At which strain along [110] under uniaxial stress does the volume per atom of BaTe (rock salt) come to 44.21 Å³, within 0.03 Å³? Calculations with rSCAN in GPAW give the answer. Calculations are available only at the following settings: -1.5, -0.75, 0, +0.75 and +1.5 %.

We start at +1.5 %, which gives 44.56 Å³.
Given that the value is too high and that stretching a crystal usually gives it more volume, the appropriate next setting is +0.75 %. It yields 44.42 Å³.
The step helped but did not reach the target, so we continue in the same direction to 0 %. The result is 44.29 Å³.
A straight line through the last two runs reaches the target at about −0.46 %. The nearest setting available is −0.75 %, which gives 44.15 Å³.
Neither −0.75 % nor 0 %, which are adjacent settings, gives a result within the tolerance, although 44.21 Å³ falls between their results. Of the two, −0.75 % is closer, with 44.15 Å³. A linear estimate places the crossing at about −0.43 %.